Setting the volume per atom of GaS (R-3m) by varying the strain along [11-20] under uniaxial stress

At what strain along [11-20] under uniaxial stress does the volume per atom of GaS (R-3m) reach 20.98 Å³, to within 0.02 Å³? We answer this with LDA calculations in SIESTA 5.4.2. Calculations are available only at -1.2, 0, +1.2 and +2.4 %, so the answer has to be one of these settings.

A first calculation at 0 % yields 20.87 Å³.

At present the result is too low. We know that stretching a crystal usually gives it more volume, and this points towards +1.2 %. That setting gives 20.99 Å³.

This is within the tolerance, so the search ends here.

Interpolation between the calculated points puts the setting for exactly 20.98 Å³ at about +1.10 %.